# Searching among crystals that contain nickel for a chosen elastic constant C11

We look for a crystal with an elastic constant C11 of 59 GPa, within 10 GPa, among 11 crystals that contain nickel. Each candidate is calculated separately with SevenNet-0, using SevenNet 0.13.0.

Earlier calculations provide the volume per atom for every candidate. These values are collected in the following table.

| candidate | volume per atom (Å³) |
|---|---|
| Ni2AuSn3 (P6_3/mmc) | 19.31 |
| In4NiAg (I422) | 21.21 |
| Ni2SeS (P3m1) | 16.91 |
| NiMo (P4/mmm) | 13.28 |
| Ni6Si2Ge (P-62m) | 11.50 |
| CoNi2Sn6 (P-3m1) | 20.60 |
| CoNiSiGe (P4mm) | 12.29 |
| MnFe2Ni (P3m1) | 10.71 |
| ScNiSb (half-Heusler) | 19.15 |
| Fe2Co3Ni3 (P-4m2) | 11.11 |
| TiCoNiSi6 (P3m1) | 14.22 |

Earlier results for crystals that contain nickel show that those with a larger volume per atom mostly have a lower elastic constant C11. This trend guides the choice of the next candidate.

1. The first calculation, for Ni6Si2Ge, yields an elastic constant C11 of 244 GPa.
2. The value is above the target. The next candidate therefore has a larger volume per atom: ScNiSb, at 19.15 Å³, gives 141 GPa.
3. To bring the value down toward the target, we move to a larger volume per atom with In4NiAg, whose volume per atom is 21.21 Å³. Its result is 65 GPa.

That value is close enough to the target of 59 GPa, so this crystal is the one sought.